Adjustment of biaxial strain in the (001) plane to set the volume per atom of Ta2NbRu3 (P4/mmm)

Calculations with PBE in VASP were used to find the biaxial strain in the (001) plane giving Ta2NbRu3 (P4/mmm) a volume per atom of 15.885 Å³, within 0.030 Å³. No runs were possible between or beyond the listed settings, which were -3, -2, -1 and 0 %.

The first run, at 0 %, gave 16.097 Å³. The result up to this point was too high, and stretching a crystal usually gives it more volume. The search therefore went on with -2 %, which gave 15.799 Å³.

The last two runs, joined by a straight line, met the target near -1.4 %. The next run used -1 %, as near as was available, and gave 15.937 Å³. No setting met the tolerance. The target of 15.885 Å³ lay between the results for the neighbouring settings -2 % and -1 %, but neither was close enough. The closer of the two was -1 %, with 15.937 Å³. A straight line between the two results reached the target at about -1.4 %.